**Finding the biaxial strain in the (0001) plane at which TiNbAlC (P-3m1) reaches a target mean nearest-neighbour distance**

The aim of this numerical experiment is to find the biaxial strain in the (0001) plane at which the mean nearest-neighbour distance of TiNbAlC (P-3m1) reaches 2.313 Å, within 0.001 Å, using PBEsol calculations in GPAW. Only the settings -0.75, 0, +0.75 and +1.5 % are admissible in the runs, which means that the search proceeds over these values alone.

The first run, at −0.75 %, gives 2.308 Å.

As the current result is too low and stretching a crystal usually moves its atoms apart, the search continues on the side this indicates, with 0 %. That run gives 2.313 Å.

That is close enough to the target, so the search stops at this point, having taken two runs.